**Choice of strain along [0001] under uniaxial stress for a target minimum direct gap in Si4Ge (R3m)**

For Si4Ge (R3m), the minimum direct gap is to be brought to 1.118 eV, within 0.020 eV, by choice of strain along [0001] under uniaxial stress. Each run is a calculation with PW91 in SIESTA 5.4.2. The structures used here are those relaxed with PBE. Admissible settings: -2, -1, 0, +1 and +2 %. No intermediate values can be computed.

At 0 %, the first run yields 1.220 eV. Too high. To find the direction, a second run follows at −2 %, with the result 0.947 eV.

Fitting a straight line to the last two runs gives roughly −0.7 %. The closest setting is −1 %, where the value is 1.111 eV. The tolerance is met, so no further run is needed.